Finding the pressure that gives CoPtW2 (Pmm2) a chosen lattice parameter c

The question is at which pressure the lattice parameter c of CoPtW2 (Pmm2) reaches 4.7402 Å, within 0.0020 Å. Calculations with LDA in SIESTA answer it. Runs are available only at 0, 2, 4 and 8 GPa.

The first run, at 0 GPa, gives 4.7510 Å.

So far the value is too high. It is known that pressure usually shortens the lattice parameters. The search therefore moves to 4 GPa, which gives 4.7311 Å.

A straight line through the last two runs reaches the target at about 2.2 GPa. The nearest setting available is 2 GPa. It gives 4.7408 Å.

This is within the tolerance. The search ends here.

All runs described above are collected in the following table. They appear in the order of calculation.

```
pressure (GPa)   c (Å)
0               4.7510
4               4.7311
2               4.7408
```